# Locating the biaxial strain in the (001) plane that gives ZrSiO4 (I4_1/amd) a chosen volume per atom

The aim is to find the biaxial strain in the (001) plane at which the volume per atom of ZrSiO4 (I4_1/amd) reaches 11.20 Å³, to within 0.02 Å³. Calculations with MACE-MPA-0 in MACE are used for this. The choice of setting is confined to -1, 0, +1 and +2 %.

At 0 %, the first result is 11.36 Å³. So far the value is too high. It is known that stretching a crystal usually gives it more volume. Accordingly, -1 % is tried next and gives 11.21 Å³. This is within the tolerance, so the search ends.